**Target minimum direct gap: a search through crystals of three elements**

Calculations with revTPSS in VASP 6.6.1 were run on 12 crystals of three elements, one at a time, to find one whose minimum direct gap reached 0.71 eV within 0.10 eV. Geometry: relaxed with r2SCAN+D3(BJ) prior to the calculations recorded here.

The mean atomic mass of each candidate was already known:

```
candidate         mean atomic mass (u)
CdSnS2 (R3m)                        74
Pt4SeS7 (P3m1)                      90
ZrSn3S8 (C2/m)                      59
FeC5O5 (C2/c)                       18
Ga2TeSe (P6_3mc)                    87
AuBiCl4 (Cmmm)                      91
Ga3InTe4 (P3m1)                    104
MoSeS (P-3m1)                       69
Ga3InSe4 (P3m1)                     80
Mg2H2O3 (P-3m1)                     14
AuBiF4 (Cmmm)                       80
ScB5N6 (P-62m)                      15
```

The next candidate was chosen using earlier results for crystals of three elements, in which a higher mean atomic mass mostly came with a smaller minimum direct gap.

1. Run 1 was on Ga3InSe4. The minimum direct gap came to 0.86 eV.
2. Too high, so a crystal with a higher mean atomic mass was taken next: Ga2TeSe (mean atomic mass 87 u). It gave 0.68 eV.

That matched the target of 0.71 eV within the tolerance, and the search among crystals stopped here.